The question here is at which shear strain between [100] and [001] the mean nearest-neighbour distance of Si3Sn (P-4m2) reaches 2.4408 Å, within 0.0006 Å. We answer it with calculations using GFN1-xTB in tblite. Keep in mind that runs exist for 0, +1.8, +3.6 and +5.4 % only.

The first run, at 0 %, gives 2.4525 Å. The first run was made at an extreme setting, and the result was above the target. Only one side of the range is left to try. With +1.8 % the value is 2.4484 Å.

Drawing a straight line through the last two results, we expect the target at about +5.1 %. The run at +5.4 %, the nearest setting we can use, gives 2.4412 Å. This meets the target within the tolerance. In total the search took three runs.

Here are all the runs from this section, in the order they were made.

| strain (%) | mean nearest-neighbour distance (Å) |
|---|---|
| 0 | 2.4525 |
| 1.8 | 2.4484 |
| 5.4 | 2.4412 |